We have 11 crystals that contain tin and want one with a maximum zone-centre phonon frequency without LO shift of 378.90 cm⁻¹, give or take 20.00 cm⁻¹. The maximum zone-centre phonon frequency without LO shift is calculated with AM05, using SIESTA 5.4.2, for one crystal at a time.

Before starting, it helps to look at what is already known. The volume per atom of each candidate has been calculated before and is given below.

```
candidate           volume per atom (Å³)
Sn3Te2Se (P-3m1)                    30.2
CdSnPb2Se4 (R3m)                    27.0
Zn3SnO4 (P3m1)                      13.4
Si2Ge3Sn (I-4m2)                    23.9
SnBr2 (rutile)                      36.7
TiSnO3 (P4mm)                       13.1
SnO2 (rutile)                       12.6
SrCaSn2O6 (P4/mmm)                  13.5
SiSn (Fmmm)                         28.8
GeSnO4 (Cmmm)                       11.1
MgSnN2 (R3m)                        14.5
```

Earlier results for crystals that contain tin suggest a trend: a larger volume per atom usually comes with a lower maximum zone-centre phonon frequency without LO shift. The choice of candidates follows this trend. We start with Zn3SnO4. Its maximum zone-centre phonon frequency without LO shift is 545.71 cm⁻¹. The result is above the target, so the next candidate should have a larger volume per atom. We take MgSnN2, whose volume per atom is 14.5 Å³, and get 654.08 cm⁻¹. The result for MgSnN2 moved away from the target, against the rule of thumb. So volume per atom is not all that counts, and we carry on with the search. Since we are above the target, we move to a larger volume per atom. The candidate is Si2Ge3Sn (23.9 Å³), and it gives 386.42 cm⁻¹. This result agrees with 378.90 cm⁻¹ within the tolerance, and the search ends with this crystal after three runs.